Our task is to find, among 12 crystals that contain selenium, a crystal whose band gap is 1.10 eV, within 0.04 eV. Each candidate is calculated in turn with LDA, using CP2K 2026.2. The atomic positions and cell shapes come from an earlier relaxation with r2SCAN+D3(BJ).

The following table gives the mean atomic mass of all candidates, known before the search begins.

\begin{tabular}{lr}
\hline
candidate & mean atomic mass (u) \\
\hline
InSe (P-6m2) & 97 \\
Al4Se3S (P3m1) & 47 \\
Mo4TeSe4S3 (Cm) & 77 \\
In4Se3S (P3m1) & 91 \\
AgBiP2Se6 (R-3) & 85 \\
Ga4Se3S (P3m1) & 68 \\
Mo4TeSe7 (Cm) & 89 \\
GaInTeSe2 (R3m) & 94 \\
GaAsTeSe2 (R3m) & 86 \\
In4TeSeS2 (Pm) & 91 \\
Sb4Se3S3 (P2\_1/m) & 82 \\
Ga3InSe4 (P3m1) & 80 \\
\hline
\end{tabular}

Earlier results for crystals that contain selenium show that those with a higher mean atomic mass mostly have a smaller band gap. We use this to guide the choice. We begin with InSe, for which the calculation gives 0.16 eV. The value lies below the target. Moving to a lower mean atomic mass, we calculate Mo4TeSe4S3, whose mean atomic mass is 77 u, and get 0.58 eV. A straight line through the last two results puts the target at a mean atomic mass of about 52 u. Among the crystals left, Al4Se3S comes nearest, with 47 u, and it gives 1.09 eV. This value is within the tolerance, so this crystal is the one we wanted.